# Determination of the biaxial strain in the (001) plane at which Cd3Te2S (Cm) attains a target density

It was to be determined at which biaxial strain in the (001) plane the density of Cd3Te2S (Cm) comes to 5.81 g/cm³ within 0.02 g/cm³. Calculations were performed with LAMMPS 22 Jul 2025 at the Stillinger-Weber level. Only the settings -2.4, -1.2, 0, +1.2 and +2.4 % can be used for the runs.

The first run, at +2.4 %, gave 5.46 g/cm³. So far the result is too low. It is known that stretching a crystal usually lowers its density. Accordingly, +1.2 % is chosen as the next setting, and 5.54 g/cm³ is obtained. The last two results, joined by a straight line, place the target at about -2.8 %. At -2.4 %, the nearest setting available, 5.81 g/cm³ was obtained. This lies within the tolerance, and the search is ended.